The question addressed here is which thickness of a film with (100) faces gives RbGeCl3 (P2_1/m) a minimum direct gap of 3.70 eV, to within 0.01 eV. Runs are carried out with PBEsol in Quantum ESPRESSO. Runs may be carried out at 5.5, 10.9, 16.4 and 21.9 Å, and at no other settings.

A first calculation at 5.5 Å returns 3.87 eV.

Next is 16.4 Å, which gives 3.70 eV. It was chosen because the first run, at an extreme of the range, gave a value above the target, so only one side of the range was left to search. This is within tolerance of the target, so the search ends here.